### Selecting a crystal by minimum direct gap from a set of crystals of space group P3m1

In this exercise we search among 13 crystals of space group P3m1 for one whose minimum direct gap is 2.00 eV within 0.10 eV. Each candidate is calculated in turn with G0W0@PBE in VASP. We start from structures that had already been relaxed with PBE+D3(BJ). We begin with the mean atomic mass, already known for each candidate and collected in the table.

```
candidate,mean atomic mass (u)
Ga2TeSe,87
PtSnSe2S2,89
W2Se3S,106
Ga4Te3S,87
ZrSnSeS3,64
ZrHf3Se4S4,89
Ga4SeS3,57
GaIn3TeSe3,97
Hf4SeS7,85
Hf3SeS5,86
ScAlO3,24
Zn2PI,72
Al4SeS3,35
```

For crystals of space group P3m1, earlier results indicate that mean atomic mass and minimum direct gap mostly run against each other. A higher mean atomic mass tends to mean a smaller value of minimum direct gap, and we let this steer the search. The search opens with Hf4SeS7, whose minimum direct gap is 1.65 eV. This is too low, so we turn to a crystal with a lower mean atomic mass: ZrSnSeS3, whose mean atomic mass is 64 u. It gives 2.04 eV. With this result the search ends, since the crystal matches the target of 2.00 eV.